The task is to find, among 11 crystals that contain tin, one with a longitudinal speed of sound within 0.20 km/s of 6.59 km/s. Each candidate requires a separate MACE-MPA-0 calculation in MACE. The mean atomic mass of each candidate, known beforehand, is given in the table.

```json
[
  {"candidate": "TiSi2Ge4SnO16 (Pmm2)", "mean atomic mass (u)": 32.05},
  {"candidate": "MnSnO3 (R3c)", "mean atomic mass (u)": 44.33},
  {"candidate": "ZrHf2Sn3N8 (P1)", "mean atomic mass (u)": 65.46},
  {"candidate": "SrSn2PbO6 (Fm-3m)", "mean atomic mass (u)": 62.82},
  {"candidate": "SrSn2PbO6 (Pmm2)", "mean atomic mass (u)": 62.82},
  {"candidate": "Hf3Sn3N8 (R-3m)", "mean atomic mass (u)": 71.69},
  {"candidate": "HfGe2SnO6 (P4/m)", "mean atomic mass (u)": 53.85},
  {"candidate": "CuPdSnBi (P3m1)", "mean atomic mass (u)": 124.41},
  {"candidate": "AgPd2Sn (P4/mmm)", "mean atomic mass (u)": 109.86},
  {"candidate": "Ni6PtSn (P4/mmm)", "mean atomic mass (u)": 83.24},
  {"candidate": "Si7GeSnC7 (R3m)", "mean atomic mass (u)": 29.50}
]
```

Rule from earlier results, limited to crystals that contain tin: a higher mean atomic mass mostly goes with a lower longitudinal speed of sound. This rule guides the choice.

1. Run 1: AgPd2Sn, 3.82 km/s.
2. Since the value lies below the target, SrSn2PbO6 (Fm-3m) is chosen for its lower mean atomic mass of 62.82 u. It yields 5.64 km/s.
3. From a straight line through the two latest results, the mean atomic mass sought is about 38.27 u, so MnSnO3, whose mean atomic mass of 44.33 u is nearest among those remaining, is calculated next. It gives 6.61 km/s.

This is the crystal sought. The search is complete after three runs.